We look for the pressure at which HfB2 (P6/mmm) has an elastic constant C33 of 382.6 GPa (to within 2.0 GPa), using PET-OMAD-S in UPET. Runs can be performed at 0, 2.5, 5 and 10 GPa, but not at any intermediate setting.

We start at 0 GPa, which gives 364.3 GPa.

Starting from an extreme setting, the first result came out too low. This leaves the settings on one side only, and the next run, with 2.5 GPa, yields 372.1 GPa.

The last two runs suggest, on a straight line, a setting of about 5.9 GPa. We use 5 GPa and get 382.5 GPa.

This matches the target of 382.6 GPa within the tolerance, so the search ends.